Finding the biaxial strain in the (0001) plane that gives MgCdSiGeO6 (R3) a chosen minimum direct gap

The aim here is to find the biaxial strain in the (0001) plane at which MgCdSiGeO6 (R3) has a minimum direct gap of 4.15 eV, within 0.02 eV. The minimum direct gap was calculated with HSE06@PBE in GPAW. We did not relax the structures again. They had already been relaxed with PBE. Runs could be performed only at 0, +0.75, +1.5 and +2.25 %.

We started at 0 %, which gives 4.50 eV. Because the first run was made at an extreme setting and its value came out too high, the search can move in one direction only. With +0.75 %, the result is 4.39 eV.

Fitting a straight line to the last two points gives an estimate of about +2.39 %. The next run is at the nearest available setting, +2.25 %, and gives 4.15 eV. This value is close enough to the target of 4.15 eV, and no further runs are needed.